Among 14 crystals of three elements, we look for one with a band gap of 2.244 eV, within 0.100 eV. Each candidate is calculated in turn, using r2SCAN in GPAW. Structural relaxation was carried out earlier with PBEsol and not repeated for these calculations. As a guide, the following table lists the mean atomic mass of each candidate, which is known beforehand.

```json
[
  {"candidate": "ScAlPd2 (Heusler)", "mean atomic mass (u)": 71},
  {"candidate": "InAlN2 (P-4m2)", "mean atomic mass (u)": 42},
  {"candidate": "WMoC2 (Pmm2)", "mean atomic mass (u)": 76},
  {"candidate": "In2BAs3 (P3m1)", "mean atomic mass (u)": 78},
  {"candidate": "Mo2P2O (R-3m)", "mean atomic mass (u)": 54},
  {"candidate": "Mn2Co3Au3 (P-4m2)", "mean atomic mass (u)": 110},
  {"candidate": "SiGe2Sn (I-42d)", "mean atomic mass (u)": 73},
  {"candidate": "Ga2InN3 (P-3m1)", "mean atomic mass (u)": 49},
  {"candidate": "Si3GeO8 (P3m1)", "mean atomic mass (u)": 24},
  {"candidate": "BeHg3Te4 (P-43m)", "mean atomic mass (u)": 140},
  {"candidate": "Y2AgAu (Heusler)", "mean atomic mass (u)": 121},
  {"candidate": "TiSnO4 (Cmmm)", "mean atomic mass (u)": 38},
  {"candidate": "Ta2ZnO6 (P4_2/mnm)", "mean atomic mass (u)": 58},
  {"candidate": "VOsSb (half-Heusler)", "mean atomic mass (u)": 121}
]
```

We choose with a rule drawn from earlier results for crystals of three elements: a higher mean atomic mass mostly means a smaller band gap.

We calculate Y2AgAu first and obtain 0.000 eV. The result lies below the target. We therefore move to ScAlPd2, with a lower mean atomic mass of 71 u, and obtain 0.000 eV. To bring the value up, we pick TiSnO4, whose mean atomic mass of 38 u is lower. This yields 2.241 eV. Since the result lies within the tolerance, this is the crystal sought and no further candidates need checking.